Reaching a target density in ScInN2 (R3m) by varying the share of Sc replaced by Al

Which share of Sc replaced by Al gives ScInN2 (R3m) a density of 5.36 g/cm³, within 0.01 g/cm³? We find out by calculation with PBEsol in Quantum ESPRESSO. Runs are available only at 0, 33.3, 66.7 and 100 %.

The first run, at 66.7 %, gives 5.44 g/cm³.

This value is too high. One run does not show which way to go. So a second run is made at 100 %, and it gives 5.48 g/cm³.

The last two runs define a straight line. That line hits the target at roughly 0 %. The run at 0 %, the nearest setting, gives 5.29 g/cm³.

Draw a straight line through the last two results. It meets the target near 37 %. We run the nearest setting, 33.3 %, and get 5.37 g/cm³.

That result is close enough to the target of 5.36 g/cm³. The search stops here.

The table lists every run described above, in the order in which it was made.

| share replaced (%) | density (g/cm³) |
|---|---|
| 66.7 | 5.44 |
| 100 | 5.48 |
| 0 | 5.29 |
| 33.3 | 5.37 |